## Search over share of Al replaced by In for a wanted shear modulus of AlFeCo2 (Heusler)

The aim of this search is to find the share of Al replaced by In at which the shear modulus of AlFeCo2 (Heusler) reaches 66 GPa, within 2 GPa. Each setting is checked by a calculation with MACE-MPA-0 in MACE 0.3.16. Calculations are limited to a fixed set of settings, namely 0, 33.3, 66.7 and 100 %.

Starting at 33.3 %, the workflow obtains 89 GPa. Because the result is too high and one run cannot tell which way to go, 0 % is tried as a second setting, giving 100 GPa. Reversing the direction of the previous step, which proved wrong, the run at 100 % yields 67 GPa. The value is close enough to the target, and the workflow ends the search at this point.

All of these runs are collected in the following table, in the sequence in which they were carried out.

| share replaced (%) | shear modulus (GPa) |
|---|---|
| 33.3 | 89 |
| 0 | 100 |
| 100 | 67 |